### Screening sheets that contain germanium by electron affinity

We look among 12 sheets that contain germanium for one whose electron affinity is 3.40 eV, to within 0.06 eV. Each candidate is calculated separately with PBE in GPAW 26.7.0. Before these calculations, the structures had been relaxed with rev-vdW-DF2.

For every candidate, the band gap is available from earlier calculations. They are listed below.

| candidate | form | band gap (eV) |
|---|---|---|
| Sc2Ge2S5 | 2 layers | 1.00 |
| Ge2PBr | 2 layers | 1.17 |
| GeI2 | 2 layers | 2.06 |
| GeSnSb4Te8 | single layer | 0.61 |
| Ge2Sb2S5 | 2 layers | 0.46 |
| GeBi2Te4 | parallel, Te over Bi | 0.80 |
| GeC | turned 180°, C over Ge | 1.91 |
| GePbS3 | single layer | 2.24 |
| Ge2SeS | single layer | 1.29 |
| GeS | 2 layers | 1.49 |
| TiGeO3 | single layer | 1.77 |
| Ge2NCl | single layer | 0.99 |

For sheets that contain germanium, earlier results point one way: a larger band gap mostly comes with a smaller electron affinity. The choice of candidate follows this.

We start with Ge2PBr, which gives 4.30 eV.

The result is above the target, so we move to a larger band gap. GeI2 has 2.06 eV and gives 3.76 eV.

Too high. So next a crystal with a larger band gap: GePbS3, whose band gap is 2.24 eV. It gives 3.43 eV.

That fits, so the search stops with this crystal after three runs.